Among 10 films with (0001) faces, we look for one whose work function is 5.14 eV, give or take 0.05 eV, using PBEsol in VASP to calculate one candidate after another. Earlier calculations give the mean nearest-neighbour distance of each candidate, as listed below.

| candidate | crystal structure | film | mean nearest-neighbour distance (Å) |
|---|---|---|---|
| CuAu2(0001) | P-3m1 | 13.2 Å | 2.6453 |
| VGaSb(0001) | P3_112 | 11.6 Å | 2.6622 |
| FeCoPt(0001) | – | 12 Å, Pt at the surface | 2.4514 |
| Sc2Zn3Cd3(0001) | – | 10 Å, Zn at the surface | 2.8097 |
| CoNiRu(0001) | – | 12 Å, Ru at the surface | 2.4471 |
| GaIn2Ni2(0001) | – | 10 Å, Ga at the surface | 2.5225 |
| In(0001) | P6_3/mmc | 5.4 Å | 3.3024 |
| Co2Ru(0001) | CdI2 type | 18.3 Å | 2.4706 |
| ReW3(0001) | R-3m | 3.6 Å | 2.4465 |
| TaVSi4(0001) | – | 8 Å, Ta at the surface | 2.4985 |

Earlier results for films with (0001) faces show that those with a larger mean nearest-neighbour distance mostly have a smaller work function. This guides the choice of the next candidate. First up is CoNiRu(0001), which gives 5.31 eV. The result is too high. Aiming lower, we pick a candidate with a larger mean nearest-neighbour distance, namely GaIn2Ni2(0001) with 2.5225 Å, and obtain 4.62 eV. A straight-line estimate from the last two runs calls for a mean nearest-neighbour distance of around 2.4657 Å. Next comes Co2Ru(0001), the nearest remaining candidate at 2.4706 Å, which gives 5.05 eV. A straight line through the last two results puts the target at a mean nearest-neighbour distance of about 2.4597 Å. Of the crystals left, FeCoPt(0001) comes nearest, at 2.4514 Å, and gives 5.17 eV. That is close enough to the target to end the search, after four runs, with this crystal.